### On the choice of shear strain between [001] and [110] that gives AlAs (zinc blende) a desired minimum direct gap

Calculations with LDA in GPAW 26.7.0 are used to determine the shear strain between [001] and [110] at which AlAs (zinc blende) attains a minimum direct gap of 1.81 eV, to within 0.01 eV. Only the settings 0, +1.5, +3 and +4.5 % are open to calculation, which means that the value in question has to be located within this fixed set.

At +1.5 %, the starting point, the result is 1.90 eV. The value so far lies above the target, but one run alone does not reveal the direction in which to move, so a second is made at +4.5 %, giving 1.71 eV. A linear estimate from the last two results places the target at about +2.9 %, so the next run is made at +3 %, the closest setting available, and gives 1.81 eV. That is close enough to 1.81 eV, so no further run is needed.